I searched 11 films that contain nitrogen for an ionisation energy of 5.10 eV, with a tolerance of 0.10 eV, calculating one candidate at a time with PBE in CP2K 2026.2. I took the crystal structures from an earlier relaxation with PBEsol and did not relax them again.

I collected the band gap of the candidates from earlier calculations in this table:

| candidate | crystal structure | film | band gap (eV) |
|---|---|---|---|
| Sc3In2N5(010) | Immm | 4.6 Å | 1.154 |
| NbNO(001) | P2_1/c | 10.2 Å | 1.603 |
| YScN2(110) | P4/mmm | 4.7 Å | 0.345 |
| CsReN2F2(001) | C2/c | 12.2 Å | 1.666 |
| MgGeN2(11-20) | P3m1 | 8.0 Å | 0.756 |
| AlIn3N4(11-20) | P3m1 | 3.4 Å | 1.395 |
| Al3AsN2(11-20) | P3m1 | 4.9 Å | 0.443 |
| GaN(110) | zinc blende | 8.0 Å | 1.546 |
| SrTaNO2(010) | Pmc2_1 | 11.5 Å | 1.902 |
| Y2ScGaN4(11-20) | R3m | 6.6 Å | 1.374 |
| YScInN3(110) | I4mm | 9.4 Å | 0.894 |

For films that contain nitrogen, earlier results show that those with a larger band gap mostly have a higher ionisation energy, so I used that to guide the choice.

The first candidate is SrTaNO2(010), and its ionisation energy comes out as 5.55 eV.

Since the value is too high, the next choice is CsReN2F2(001), whose band gap is smaller at 1.666 eV. The result is 5.11 eV.

So this is the crystal I was looking for.